For Ti2Mo2CN (I-4m2), the aim is a lattice parameter a of 4.205 Å, within 0.002 Å. The question is what pressure gets there, and PET-OMat-S calculations in UPET answer it. Not every setting is open to calculation. Runs can be carried out at 0, 3, 6 and 12 GPa only.

Starting at 3 GPa, the calculation gives 4.231 Å. It is well established that pressure usually shortens the lattice parameters. Given that the current value is too high, 6 GPa is the natural next choice, and it yields 4.220 Å. Going by a straight line through the last two runs, the target should be near 10.1 GPa. The nearest setting, 12 GPa, produces 4.206 Å. This run at 12 GPa gives 4.206 Å, close enough to 4.205 Å. The search took three runs.